Searching crystals of space group Pmn2_1 that contain phosphorus for a target mean nearest-neighbour distance

We look among 9 crystals of space group Pmn2_1 that contain phosphorus for one with a mean nearest-neighbour distance of 2.548 Å, to within 0.020 Å. Each candidate is calculated separately with PBEsol in VASP. The table below gives the known mean atomic mass of each candidate.

| candidate | mean atomic mass (u) |
|---|---|
| Ga2PN | 46.1 |
| In2PBr | 85.1 |
| GaInAsP | 72.6 |
| B2PN | 16.7 |
| AlInP2 | 50.9 |
| In3AsP2 | 80.2 |
| Al2PN | 24.7 |
| In2PN | 68.7 |
| TaNb2VAs2P2 | 78.7 |

We rely on a trend seen earlier for crystals of space group Pmn2_1 that contain phosphorus: where the mean atomic mass is higher, the mean nearest-neighbour distance is mostly larger as well. This helps decide which candidate comes next.

We start with Al2PN. It gives 2.018 Å. To bring the value up toward the target, we try a higher mean atomic mass. GaInAsP, at 72.6 u, gives 2.423 Å. The result falls short, so we pick In2PBr, with a higher mean atomic mass of 85.1 u. Its result is 2.628 Å. According to a straight line through the two most recent results, the target corresponds to a mean atomic mass of about 80.2 u. The candidate closest to this value is In3AsP2, with 80.2 u, and it produces 2.559 Å. That meets the requirement, and this crystal is the one the search was after. The search took four runs.